The aim is the biaxial strain in the (001) plane that brings the density of Ba2IrO4 (I4/mmm) to 7.82 g/cm³ within 0.02 g/cm³. The calculations use PET-OMat-S in UPET 0.3.1. Calculations are available only at -1, 0, +1 and +2 %.

At 0 %, the first calculation yields 7.91 g/cm³. The value so far is too high. Since stretching a crystal usually lowers its density, the next run used +1 %, which gave 7.81 g/cm³. With this, the search for 7.82 g/cm³ is complete after two runs. An interpolation between the runs puts the setting for exactly 7.82 g/cm³ at about +0.90 %.